## Tuning the mean nearest-neighbour distance of SnO2 (rutile) by adjusting the biaxial strain in the (110) plane

The target is a mean nearest-neighbour distance of 2.0640 Å for SnO2 (rutile), to within 0.0040 Å. Runs with PBE in VASP at different values of the biaxial strain in the (110) plane are used to locate it. The available settings for this search are -2.4, -1.2, 0, +1.2 and +2.4 %, so the answer has to be taken from these alone.

The initial setting is 0 %, and it gives 2.0919 Å.

Because stretching a crystal usually moves its atoms apart, a result that is too high tells us which side of the range to try next. We therefore choose -1.2 % and obtain 2.0728 Å.

Since the result is closer but still short of the target, we continue to -2.4 %, which yields 2.0526 Å.

Since the settings -2.4 % and -1.2 % are neighbours and their results bracket the target of 2.0640 Å without either falling within the tolerance, no available setting satisfies the requirement. The closest is -1.2 %, which gives 2.0728 Å. A straight-line estimate puts the target at about -1.7 %.

The runs are gathered below in the order they were performed.

| strain (%) | mean nearest-neighbour distance (Å) |
|---|---|
| 0 | 2.0919 |
| -1.2 | 2.0728 |
| -2.4 | 2.0526 |